# Finding a suitable formation energy among crystals that contain barium

Which of 13 crystals that contain barium has a formation energy of -0.9803 eV/atom, within 0.0900 eV/atom? To answer this, we calculate the formation energy with PBEsol in VASP, one candidate at a time. The following table shows the mean nearest-neighbour distance of the candidates, as found in earlier calculations.

| candidate | structure | mean nearest-neighbour distance (Å) |
|---|---|---|
| BaTi2SnS6 | P4/mmm | 2.54 |
| BaPdAs | P-6m2 | 2.80 |
| BaNi2Ge2 | I4/mmm | 2.55 |
| Ba3ZrAl2O8 | Cm | 2.05 |
| BaGaBO4 | Pnma | 1.68 |
| BaScNbPbO6 | R3 | 2.13 |
| BaAuAs | P6_3/mmc | 2.89 |
| Ba3ZnP2O | P4/mmm | 2.47 |
| BaZr3O6 | P4/mmm | 2.20 |
| BaSr3Sn4O8 | P1 | 2.21 |
| Ba2Zr2Te3Se3 | Amm2 | 2.91 |
| Ba3Ti2SnO9 | Pmm2 | 2.11 |
| BaMnSbP | I4/mmm | 2.78 |

Since earlier results for crystals that contain barium show that a larger mean nearest-neighbour distance mostly goes with a higher formation energy, we can use the mean nearest-neighbour distance to guide the choice. We begin with Ba3Ti2SnO9. Its formation energy comes out as -2.9515 eV/atom. That is too low, so the next candidate should have a larger mean nearest-neighbour distance: BaAuAs, at 2.89 Å. It gives -0.9513 eV/atom. With this result the search ends: this crystal is the one that was looked for.